# Determination of the pressure required for a target lattice parameter c in CoBiO3 (P4mm)

The pressure at which the lattice parameter c of CoBiO3 (P4mm) reaches 3.906 Å, within 0.010 Å, was determined from PBEsol calculations performed with VASP 6.6.1. No runs are possible at settings other than 0, 3, 6, 9 and 12 GPa.

The search was started at 0 GPa, where 4.129 Å was found. The value obtained so far was too high. Since pressure usually shortens the lattice parameters, the search moved to 6 GPa, which gave 3.960 Å. A straight line through the last two runs reaches the target at about 7.9 GPa. The nearest available setting, 9 GPa, gave 3.904 Å. With this value, the target is reproduced within the tolerance, and the search was terminated.